Task: find the strain along [100] under uniaxial stress at which the transverse strain of Al2CoRh (P4/mmm) reaches −0.36 %, within 0.04 %. Each run calculates the transverse strain with MACE-MPA-0 in MACE 0.3.16. The available settings are -1.5, -0.75, +0.75 and +1.5 %. Runs at other settings are not possible.

The search starts at +0.75 % with a result of −0.19 %. It is known that a crystal that is stretched in one direction usually shrinks across it. As the value so far is too high, +1.5 % is chosen next and yields −0.36 %. The tolerance is met, which completes the search after two runs.